For Sc2AlN3 (P-3m1), we look for the biaxial strain in the (10-10) plane that brings the c-axis lattice thermal conductivity at 300 K to 14.2 W/(m K), allowing a tolerance of 0.4 W/(m K). Each run is a calculation with PET-OMat-S in UPET 0.3.1. It is worth stating the constraint explicitly: the only settings available for runs are 0, +1, +2 and +3 %.

A first run at 0 % yields 17.3 W/(m K).
With the first run at one end of the range and its value too high, there is only one direction left to search. +1 % comes next and yields 14.5 W/(m K).
This is within the tolerance, and the search is complete after two runs.